## Searching crystals of space group P4/nmm for a chosen elastic constant C13

Here we look for a crystal with an elastic constant C13 of 78.3 GPa, within 5.0 GPa, among 9 crystals of space group P4/nmm. One candidate at a time is calculated with PET-OMat-S using UPET 0.3.1.

Earlier calculations give the volume per atom of each candidate, listed in the table below.

| candidate | volume per atom (Å³) |
|---|---|
| NaCuSe | 19.154 |
| NaAgSe | 22.377 |
| TaSeN | 14.166 |
| NaAuSe | 22.043 |
| CaFeSbF | 18.177 |
| Cu3Mo2 | 13.435 |
| LiMgBi | 23.485 |
| CsLiBr2 | 34.691 |
| TaPt | 16.959 |

Since earlier results for crystals of space group P4/nmm show that a larger volume per atom mostly comes with a lower elastic constant C13, the volume per atom gives us a hint about where to look.

1. First on the list is NaCuSe, which gives an elastic constant C13 of 27.5 GPa.
2. This is too low, so a crystal with a smaller volume per atom is taken next: Cu3Mo2, with 13.435 Å³. It gives 144.7 GPa.
3. Using a straight line through the two latest results, the estimate is a volume per atom of about 16.675 Å³. Of the candidates left, TaPt (16.959 Å³) is closest, and its result is 163.6 GPa.
4. Here TaPt breaks the rule of thumb, since its result lies further from the target. This shows that volume per atom is not everything, so we keep searching. Because the result is too high, we choose CaFeSbF, whose volume per atom of 18.177 Å³ is larger. Its result is 80.3 GPa.

Here we have found the crystal we wanted, after four runs.